I used PBE+D3(BJ) in the unnamed code to find which of 10 crystals of space group P-3m1 reaches a maximum atomic spin moment of 0.77 μB. The tolerance was 0.03 μB, and each run covered one candidate.

Each candidate's mean nearest-neighbour distance is known from earlier calculations, as follows:

```
candidate  mean nearest-neighbour distance (Å)
ZrHf2VTe8                                 2.83
VSnS4                                     2.47
VPtSe4                                    2.51
VWS4                                      2.37
V2Se3S                                    2.43
VSeS                                      2.38
VSn2S6                                    2.51
ZrHf2VSe8                                 2.63
V2Te3Se                                   2.62
ZrHf2VS8                                  2.50
```

The choice was guided by earlier results for crystals of space group P-3m1. In those, a larger mean nearest-neighbour distance mostly came with a larger maximum atomic spin moment.

The first candidate is VWS4. Its maximum atomic spin moment comes out as 0.63 μB. The result is below the target. I moved to a crystal with a larger mean nearest-neighbour distance, V2Se3S with 2.43 Å. It comes out at 0.76 μB. That settles it, after two runs in total.